# Finding a crystal with a given transverse speed of sound among crystals that contain magnesium

There are 13 crystals that contain magnesium to choose from. The aim is a transverse speed of sound of 3.696 km/s, within 0.100 km/s. Candidates are calculated one after the other with PBEsol in VASP.

We begin with known results. Earlier calculations provide the mean nearest-neighbour distance of each candidate, as listed below.

| candidate | structure | mean nearest-neighbour distance (Å) |
|---|---|---|
| MgHgSe2 | P-4m2 | 2.5939 |
| Mg6TeS5 | P3m1 | 2.4687 |
| Mg2HgO3 | I4/mmm | 2.1151 |
| Mg2SiO4 | spinel | 1.7847 |
| LiMg | P4/mmm | 2.9573 |
| Mg8Si3Pb | Pm-3m | 2.7769 |
| CaMgO4 | P2_1/c | 1.7175 |
| Mg6TeSe5 | P31m | 2.5853 |
| MgIn3 | Cu3Au type | 3.2304 |
| Ca2Mg4Te3S3 | C2/m | 2.7033 |
| Mg4GeSnO8 | P2/m | 1.9834 |
| Mg2H3F | Imma | 1.9351 |
| MgCd2Se3 | P3m1 | 2.6034 |

Earlier results for crystals that contain magnesium show a pattern. Those with a larger mean nearest-neighbour distance mostly have a lower transverse speed of sound. This guides the choice of candidates.

A first calculation, for Mg6TeS5, gives a transverse speed of sound of 2.535 km/s. This is too low. The next candidate should have a smaller mean nearest-neighbour distance. We take Mg2HgO3, with a mean nearest-neighbour distance of 2.1151 Å. It gives 2.659 km/s. The result lies below the target. We therefore turn to a crystal with a smaller mean nearest-neighbour distance: CaMgO4, at 1.7175 Å. Its value is 3.643 km/s. With 3.643 km/s for CaMgO4, the target is met. The search is finished after three runs.